At which biaxial strain in the (0001) plane does the minimum direct gap of WMoS4 (P-6m2) reach 1.381 eV, within 0.020 eV? I ran LDA calculations in GPAW to find out. The crystal structures were relaxed with rev-vdW-DF2 beforehand. Calculations were possible at -0.8, 0, +0.8 and +1.6 %, and at no other settings.

Starting at +1.6 % gives 1.329 eV. The value from the first run is too low, and that run used the end setting of the range. So the only settings worth trying are on the opposite side. With +0.8 % the result is 1.410 eV. Between +0.8 % and +1.6 % there is no other setting, and the target of 1.381 eV sits between their results. Neither is within the tolerance. The nearer one is +0.8 %, giving 1.410 eV. Drawing a straight line between the two gives about +1.09 % for the target.